Calculations with SevenNet-l3i5 in SevenNet are used to find the biaxial strain in the (001) plane at which HfSiO4 (F-43m) has a volume per atom of 23.28 Å³, within 0.02 Å³. Calculations can be carried out at -2.4, -1.6, -0.8 and 0 % and at no other settings.

The search is started at 0 %, where 23.38 Å³ is obtained. Because stretching a crystal usually gives it more volume, and the value so far is too high, the search was moved to -1.6 %. A value of 23.19 Å³ was found.

A straight line through the last two runs reaches the target at about -0.84 %. The nearest available setting, -0.8 %, gives 23.29 Å³. The tolerance is met, and the search is concluded after three runs.